At which biaxial strain in the (0001) plane does the minimum direct gap of Ga6TeSe3S2 (P321) come to 2.290 eV, within 0.010 eV? Calculations with HSE06@PBE, performed in GPAW, are used to answer this. Prior to these calculations, all structures were relaxed with PBE+D3(BJ). Only the following settings can be evaluated: -3.6, -2.4, -1.2 and 0 %.

The starting point is 0 %. The result there is 1.762 eV. With the first run at the limit of the range giving too low a value, the remaining settings all lie on one side of it. Of these, -2.4 % is taken next. The result is 2.263 eV. The previous step moved toward the target without reaching it. A run further on, at -3.6 %, yields 2.291 eV. This is within the tolerance of the target, and the search ends. By interpolation between the runs, a value of exactly 2.290 eV corresponds to about -3.56 %.